Picking a candidate from crystals that contain mercury by elastic constant C13

We are looking among 11 crystals that contain mercury for one with an elastic constant C13 of 57.7 GPa, give or take 0.9 GPa. Candidates are calculated one by one with PBEsol in the unnamed plane-wave code. Here is the mean nearest-neighbour distance of each candidate, taken from earlier calculations:

| candidate | structure | mean nearest-neighbour distance (Å) |
|---|---|---|
| InHgPSe | R3m | 2.53 |
| Cd3Hg2SeS4 | I-4m2 | 2.54 |
| Zn2HgTe3 | P6_3mc | 2.66 |
| Zn3HgSeS3 | P3m1 | 2.36 |
| Hg2GeSnAs4 | I-4 | 2.52 |
| Zn2Hg2SeS3 | P3m1 | 2.42 |
| MgHgO2 | R-3m | 2.01 |
| Hg6SeS5 | P3m1 | 2.55 |
| HgZnTe2 | R3m | 2.68 |
| Hg2SeS | P3m1 | 2.57 |
| Cd4HgSe5 | I-4 | 2.64 |

Among crystals that contain mercury, those with a larger mean nearest-neighbour distance mostly have a lower elastic constant C13, judging by earlier results. That shapes which candidate we try.

First up is Zn3HgSeS3, with an elastic constant C13 of 45.6 GPa. Below target, so on to MgHgO2, where the mean nearest-neighbour distance is smaller (2.01 Å). It gives 57.3 GPa. So this is the one, and the search ends here.